Here the biaxial strain in the (001) plane is varied until the minimum direct gap of V2Zn2O7 (C2/m) lies within 0.010 eV of 2.364 eV. Every run uses r2SCAN and the program VASP. It should be borne in mind that the computations are limited to -4.5, -3, -1.5 and 0 %.

The opening run is made at 0 %, and it returns 2.511 eV. The opening run, at an extreme setting, gave too high a value. That leaves settings on a single side. Next is -1.5 %, with a result of 2.432 eV.

Drawing a straight line through the two most recent results, we expect the target near -2.8 %. We therefore run at -3 %, the closest setting to hand, and obtain 2.365 eV. The value is now close enough to 2.364 eV, and no further runs are needed.